### Finding the pressure that gives AlIn2SbAs2 (P3m1) a chosen density

Calculations with SCAN in GPAW 26.7.0 are used to answer one question: at which pressure does AlIn2SbAs2 (P3m1) reach a density of 5.35 g/cm³, within 0.02 g/cm³? The available settings are limited to 0, 2, 4 and 6 GPa. Other settings cannot be computed.

The search begins at 4 GPa, and this run gives 5.51 g/cm³. Here the result is too high. Since pressure raises the density, we can tell where to look rather than guess. The next run uses 2 GPa, and it yields 5.35 g/cm³. That is close enough to 5.35 g/cm³, and we can stop here.